The biaxial strain in the (010) plane at which the strain normal to the plane of CdAg7 (Cmmm) equals −1.345 %, to within 0.300 %, is found by calculations in VASP with PBEsol. Runs can be carried out at -2, -1, +1 and +2 % and at no other setting.

A first calculation at −1 % returns 1.310 %. The value so far is too high. Since a crystal that is stretched in a plane usually gets thinner across it, the next run uses +1 %. It gives −1.323 %. This meets the target −1.345 % within the tolerance. The search ends, having taken two runs.